This entry seeks, among 13 crystals of three elements, one with a minimum direct gap of 4.266 eV, within 0.200 eV. The minimum direct gap is calculated for one candidate at a time with PBE+D3(BJ) in CP2K 2026.2. The crystal structures had been relaxed with PBEsol before these calculations. For every candidate the mean atomic mass is already available:

| candidate | structure | mean atomic mass (u) |
|---|---|---|
| AlBN2 | P3m1 | 16.45 |
| GaInN2 | R3m | 53.14 |
| Rb4HCl3 | P4/mmm | 56.15 |
| ZnSe2O5 | C2/c | 37.91 |
| Ba2ZnN2 | I4/mmm | 73.61 |
| Al3AsP2 | Imm2 | 36.30 |
| LiZnN | half-Heusler | 28.78 |
| Al5As2P3 | Cm | 37.77 |
| InAlN2 | P-6m2 | 42.45 |
| GaCuSe2 | I-42d | 72.80 |
| GaInP2 | Pmn2_1 | 61.62 |
| SiGeO4 | P2_1 | 27.45 |
| BPO4 | P1 | 17.63 |

Earlier results for crystals of three elements show that those with a higher mean atomic mass mostly have a smaller minimum direct gap. This guides the choice among the candidates.

A first calculation, for Al3AsP2, yields 1.662 eV. The value is below the target. A candidate with a lower mean atomic mass, AlBN2 at 16.45 u, gives 5.001 eV. The last two points, taken on a straight line, suggest a mean atomic mass of about 20.82 u. The best remaining match is BPO4, with 17.63 u, and its result is 5.464 eV. With BPO4, the result moves the wrong way, which shows that mean atomic mass alone does not decide the outcome. With the result too high, LiZnN is chosen for its higher mean atomic mass of 28.78 u. It returns 0.705 eV. With the result too low, SiGeO4 is chosen for its lower mean atomic mass of 27.45 u. It returns 4.193 eV. This crystal matches the target of 4.266 eV and is the one that was looked for. The search ends after five runs.